### Finding the strain along [100] under uniaxial stress that gives Si3Ge (P2/m) the wanted minimum direct gap

Question: which strain along [100] under uniaxial stress brings the minimum direct gap of Si3Ge (P2/m) to 0.669 eV, within 0.005 eV? We use GLLB-SC calculations in GPAW 26.7.0 to find out. The structures used here come from an earlier relaxation with PBE, which is another method. Only the settings -1, -0.5, 0, +0.5 and +1 % can be used for the runs.

The search starts at +1 %, with a result of 0.772 eV. The first run used the setting at one end of the range, and its value is too high. Only settings on one side are left. The next run uses +0.5 %. It gives 0.768 eV. Right direction, too small a step. We continue to −0.5 %. The result is 0.704 eV. From the last two runs, a straight line points to about −1.05 %. We use −1 %, the nearest available setting. The result is 0.670 eV. This is close enough to 0.669 eV. We stop after four runs.